Using LDA in SIESTA, we will search for the biaxial strain in the (10-10) plane at which the mean nearest-neighbour distance of WB2 (P6_3/mmc) comes to 1.9247 Å, allowing a deviation of 0.0010 Å. For this question, the allowed settings are -2.4, -1.6, -0.8 and 0 %. A run at any other setting is not possible.

Starting at −1.6 %, the result is 1.9087 Å. So far the value is too low. Since stretching a crystal usually moves its atoms apart, the next setting should lie on the side this points to, so we try −0.8 %. It gives 1.9164 Å.

A straight line through the last two runs reaches the target at about +0.06 %. The nearest available setting is 0 %, which gives 1.9242 Å. That is within the tolerance of the target, so the search is finished.